## The maximum zone-centre phonon frequency without LO shift of crystals that contain gold: locating a crystal with a wanted value

The question is which of 10 crystals that contain gold has a maximum zone-centre phonon frequency without LO shift of 274.55 cm⁻¹, within 7.00 cm⁻¹. It is answered by calculating the maximum zone-centre phonon frequency without LO shift of the candidates one by one, with PET-OMAD-S in UPET 0.3.1. Before the search is started, the mean atomic mass is known for every candidate, as shown below.

```
candidate     structure  mean atomic mass (u)
MgAgAuSn          F-43m                   112
ScAuSi     half-Heusler                    90
RbAu          CsCl type                   141
ScAlAu2         Heusler                   116
AgAuS              Cmcm                   112
Li4Au              R-3m                    45
InAg6AuS4           R-3                    91
AuSb2              Pa-3                   147
CuAu             P4/mmm                   130
GaAuSnS4            I-4                    73
```

The choice of candidates can be guided by earlier results for crystals that contain gold. In those, the maximum zone-centre phonon frequency without LO shift was mostly lower when the mean atomic mass was higher.

A value of 342.56 cm⁻¹ is obtained for GaAuSnS4, the first candidate. The value is too high. The next candidate is therefore InAg6AuS4, whose mean atomic mass of 91 u is higher, and 273.00 cm⁻¹ is found for it. This result lies within the tolerance, and the search among the crystals is stopped here after two runs.